### Biaxial strain in the (010) plane as a control on the mean nearest-neighbour distance of NbAlO4 (Cmmm)

The aim here is to find the biaxial strain in the (010) plane at which NbAlO4 (Cmmm) attains a mean nearest-neighbour distance of 1.9664 Å, to within 0.0007 Å. The mean nearest-neighbour distance is computed with PBE in VASP. It should be kept in mind that the calculations were restricted to 0, +0.8, +1.6 and +2.4 %.

The first run, at +1.6 %, gives 1.9704 Å. The current value is too high, and the physics offers a clear guide here: stretching a crystal usually moves its atoms apart. Following this, the search turns to 0 %, where the value is 1.9587 Å. The last two runs, joined by a straight line, point to roughly +1.05 %. At +0.8 %, the closest setting available, the value is 1.9666 Å. That result is close enough to the target, so no further runs are needed. In total the search took three runs.